This section searches 8 crystals of three elements for one whose density of states near the Fermi level is 0.25 states/eV per atom, within 0.01 states/eV per atom. Each candidate is calculated in turn with LDA in the unnamed code. All structures used here had first been relaxed with r2SCAN. The candidates are listed below together with their known mean atomic masses.

| candidate | structure | mean atomic mass (u) |
|---|---|---|
| ZrTa3Si4 | Pmmm | 93.3 |
| RbFeCl3 | P6_3/mmc | 49.5 |
| Cu5AgSn2 | Pmm2 | 82.9 |
| Ta3VSi4 | Pmmm | 88.3 |
| TiVGe4 | F222 | 64.9 |
| Nb2CN | P4/mmm | 53.0 |
| Ta3NbSi4 | Pmmm | 93.5 |
| ZnCuO2 | R3m | 40.2 |

Since earlier results for crystals of three elements show that those with a higher mean atomic mass mostly have a lower density of states near the Fermi level, the mean atomic mass of each candidate offered a guide to where its density of states near the Fermi level would lie.

1. Starting with Nb2CN, the calculation gives 0.44 states/eV per atom.
2. This is too high, so a crystal with a higher mean atomic mass is next: TiVGe4, whose mean atomic mass is 64.9 u. It gives 0.46 states/eV per atom.
3. For TiVGe4, the value moved away from the target. The mean atomic mass is evidently not the only factor, and the search continues. With the value too high, a candidate with a higher mean atomic mass follows. Cu5AgSn2, whose mean atomic mass is 82.9 u, gives 0.25 states/eV per atom.

The search ends here, as this crystal is the one that was looked for.